For FeI2 (single layer), we search for the biaxial strain in its plane that gives a work function of 4.798 eV, within 0.010 eV, using RPBE as implemented in GPAW. Before these calculations, the crystal structures are relaxed with PBE. We compute this quantity only at -2.4, -1.2, 0, +1.2 and +2.4 %.

At +2.4 %, the calculation yields 4.896 eV.

Because the first run sits at an extreme setting and its value exceeds the target, every remaining candidate lies on one side. The next run uses +1.2 % and yields 4.848 eV.

A linear estimate from the last two runs puts the target near 0.0 %, so we run at 0 %, the closest available setting, and obtain 4.799 eV.

With this value inside the tolerance around the target of 4.798 eV, the search concludes.